Which strain along [0001] under uniaxial stress gives Sb (R-3m) the wanted uniaxial stress

For Sb (R-3m), the strain along [0001] under uniaxial stress giving a uniaxial stress of 0.83 GPa within 0.07 GPa is sought by calculation (PET-OMat-S, UPET 0.3.1). Available settings for the runs: -2.4, -1.2, +1.2 and +2.4 %. No other values can be run.

Run 1, at -1.2 %, gives -0.26 GPa. Current value: too low. Since more stretching needs more tensile stress, the next setting is +2.4 %. Result: 0.85 GPa. That meets the target 0.83 GPa within tolerance. Search stopped after two runs.